Finding the share of Si replaced by Sn that gives SiSeS (single layer) the lattice parameter a we want

You wanted to know at which share of Si replaced by Sn SiSeS (single layer) has a lattice parameter a of 3.6058 Å, to within 0.0200 Å. I ran PET-MAD-S 1.6+D3(BJ) in UPET 0.3.1 at several settings to find out. For the setting itself, the options are limited to 0, 25, 50, 75 and 100 %.

First I tried 0 % and got 3.3909 Å. Because the starting run was at the edge of the settings and fell short, the candidates narrowed to one side. Running 50 % gave 3.5921 Å. This lands close enough to the target of 3.6058 Å, and the search ended after two runs.